We want a crystal with an ionisation energy of 5.30 eV, within 0.04 eV, from a list of 17 films that contain antimony. Method: HSEsol, program: VASP 6.6.1, one candidate per run. All geometries had been relaxed with PBEsol before this step. From earlier calculations we already know the band gap for every candidate. Here they are:

```
candidate             crystal structure                     film  band gap (eV)
AlSb(110)                   zinc blende                   17.5 Å           1.23
AlIn2Sb2As(11-20)                  P3m1                   11.1 Å           1.22
Ga3SbAsP(11-20)                    P3m1                    6.1 Å           0.73
GaInSb2(11-20)                     P3m1                    4.5 Å           1.86
Mg4Sb2O(001)                     I4/mmm                   21.6 Å           0.26
GaAlSb2(11-20)                      R3m                    4.3 Å           1.81
Ge2BiSbTe5(010)                      Cm                   12.1 Å           0.98
In20Sb2As3P15(11-20)                  –  10 Å, Sb at the surface           1.45
AlGa2SbAs2(010)                    Imm2                    6.2 Å           0.47
GaSb(10-10)                    wurtzite                   14.9 Å           0.94
AlInSbAs(11-20)                     R3m                    6.5 Å           0.72
Ga2BiSb(110)                          –   9 Å, Sb at the surface           0.69
BiSb(11-20)                         R3m                   13.3 Å           0.43
Ga2In2SbAsN2(11-20)                   –   7 Å, Sb at the surface           0.44
Sr2Zn2SbAsF2(100)                     –   8 Å, Sb at the surface           1.09
PaSbAs(100)                           –   9 Å, As at the surface           0.44
Sb4Te3Se3(010)                     C2/m                    8.3 Å           1.13
```

Earlier work on films that contain antimony suggests a rule of thumb: where the band gap is larger, the ionisation energy is mostly higher too. We follow it here.

Run 1 is AlGa2SbAs2(010), and the ionisation energy comes out as 5.24 eV.

Below target. Next is Ga2BiSb(110), with a larger band gap (0.69 eV). Result: 4.77 eV.

Not what the rule of thumb predicted: Ga2BiSb(110) is further off. Band gap isn't everything here. On to the next. Since the result is too low, we turn to a larger band gap and take AlIn2Sb2As(11-20) (1.22 eV). It gives 5.25 eV.

Drawing a straight line through the two latest points suggests a band gap near 1.28 eV. So next is AlSb(110) (1.23 eV): 5.32 eV.

So this crystal is the one the search was after. Done after four runs.